## Tuning of Na2TaNbO6 (Amm2) toward a target minimum direct gap by means of the strain along [010] under uniaxial stress

Calculations with PBE, performed in GPAW 26.7.0, are used to find the strain along [010] under uniaxial stress that brings the minimum direct gap of Na2TaNbO6 (Amm2) to 2.60 eV within 0.01 eV. The settings accessible to the calculations are restricted to 0, +0.8, +1.6 and +2.4 %.

The search is started at 0 %, which yields 2.57 eV. With the first run placed at the extreme setting and its value too low, all remaining candidates lay on one side. Of these, +1.6 % was calculated next and yielded 2.65 eV.

A straight line through the last two results reaches the target at about +0.60 %. The nearest available setting, +0.8 %, gives 2.60 eV. Since the deviation from 2.60 eV is within the tolerance, this setting was accepted and the search was terminated after three runs.